Using PW91 in GPAW 26.7.0, we calculate the net spin moment per atom of 12 crystals that contain manganese one after another until one reaches 1.18 μB within 0.05 μB. The calculations start from structures relaxed with PBEsol.

The following table gives the density of states near the Fermi level of each candidate as obtained in earlier calculations.

```
candidate    structure  DOS within 0.2 eV of the Fermi level (states/eV per atom)
Mn2AlB2           Cmmm                                                      0.589
MnFeNi3Pd3        Amm2                                                      0.670
Mn2Co3Au3        P-4m2                                                      0.769
MnWO4             Cmmm                                                      0.338
VMnO4             Cmmm                                                      0.474
MnFePd3Pt3        Amm2                                                      0.753
MnCo2Pd5            Pm                                                      0.965
MnNi3       Cu3Au type                                                      1.107
NbMn2FeO6           R3                                                      0.409
MnFe3           P4/mmm                                                      0.996
MnFePt            P3m1                                                      1.014
MnNi6Pt         P4/mmm                                                      1.532
```

In earlier results for crystals that contain manganese, the net spin moment per atom is mostly larger where the density of states near the Fermi level is higher. This guides which candidate we examine next. We start with NbMn2FeO6, whose net spin moment per atom comes out at 1.10 μB. To bring the value up, we select VMnO4, whose density of states near the Fermi level of 0.474 states/eV per atom is higher, and obtain 0.56 μB. The result for VMnO4 moves away from the target, against the rule of thumb, so density of states near the Fermi level alone does not determine the outcome. We continue the search. To bring the value up, we select Mn2Co3Au3, whose density of states near the Fermi level of 0.769 states/eV per atom is higher, and obtain 1.49 μB. A linear estimate from the last two points suggests a density of states near the Fermi level near 0.671 states/eV per atom. The closest remaining candidate is MnFeNi3Pd3, at 0.670 states/eV per atom, giving 1.18 μB. This crystal is the one sought, and the search ends.